This page records a search for the share of Pt replaced by Ni that gives Pt (fcc) a mean nearest-neighbour distance of 2.637 Å, within 0.020 Å. All runs were made with MACE-MPA-0 in MACE. Runs can be performed at the following settings only: 0, 25, 50, 75 and 100 %.

The search is started at 75 %, where 2.585 Å results. Too low a value is found, but one run does not show the direction. A second run at 50 % gives 2.638 Å. Since the tolerance is satisfied, the search stops at this point, after two runs.